Selecting from crystals of space group I-4m2 by minimum optical phonon frequency

Which of 11 crystals of space group I-4m2 has a minimum optical phonon frequency of 107 cm⁻¹, within 3 cm⁻¹? We calculated the minimum optical phonon frequency with MACE-MPA-0 in MACE 0.3.16, one candidate at a time.

For each candidate, the bulk modulus is known from earlier calculations, as shown in the following table.

```
candidate	bulk modulus (GPa)
ErCoAgB2	138
VMnN	92
NbAl2Co	145
ScTaSi2O8	206
Al3AsP2	93
FeCoPd2	175
Cu3Pd3Sb2	114
TiNbSiGeO8	191
MnCdTeSe	39
NbMnN	120
FeCoNi2	193
```

The choice of candidates followed a trend from earlier results for crystals of space group I-4m2. In these, the bulk modulus and the minimum optical phonon frequency mostly rise together.

1. Cu3Pd3Sb2 was calculated first. It gives 65 cm⁻¹.
2. To raise the result, we chose FeCoPd2, whose bulk modulus is higher (175 GPa). This gives 130 cm⁻¹.
3. The linear estimate for the bulk modulus is 153 GPa. Among those left, NbAl2Co is closest, at 145 GPa. Its value is 106 cm⁻¹.

This is the crystal that was sought.